Which of 16 films that contain gallium has an electron affinity of 2.5 eV, within 0.1 eV? We calculate the electron affinity with r2SCAN in VASP 6.6.1, one candidate at a time.

Earlier calculations give the band gap of each candidate, as the following table lists.

```
candidate           crystal structure                    film  band gap (eV)
Al2Ga3Sb4As(100)                 Imm2                   8.6 Å            0.8
Ga2BSbAs2(11-20)                 P3m1                   7.8 Å            0.9
GaAlN2(001)                         –  8 Å, Ga at the surface            1.2
GaBN2(11-20)                     P3m1                   4.3 Å            1.9
Ga4CdAs4S(11-20)                  R3m                   6.0 Å            0.8
InGaZnO4(11-20)                   R3m                   6.6 Å            2.1
GaCuSe2(110)                    I-42d                   4.0 Å            2.3
Al2GaIn2As5(11-20)                R3m                   8.3 Å            1.5
GaInTeS2(010)                    Imm2                   7.5 Å            2.3
AlGa4As5(010)                      Cm                   4.0 Å            2.0
AlGa2SbAs2(100)                 I-4m2                   4.1 Å            1.4
Ga2InAs2P(100)                   Imm2                   6.1 Å            0.7
GaInO3(11-20)                     R3c                   7.9 Å            1.9
GaCuO2(11-20)                    R-3m                   4.5 Å            0.9
Ga5As3P2(100)                    Imm2                   5.9 Å            0.6
Al5GaN6(10-10)                   P31m                  14.1 Å            3.5
```

Earlier results for films that contain gallium guide the search. In these crystals, the electron affinity is mostly smaller when the band gap is larger. Starting with Ga4CdAs4S(11-20), we find an electron affinity of 4.6 eV. This is too high, so the next candidate has a larger band gap: Al5GaN6(10-10), with 3.5 eV. It gives 2.5 eV. With this result, the search has found the crystal it needs.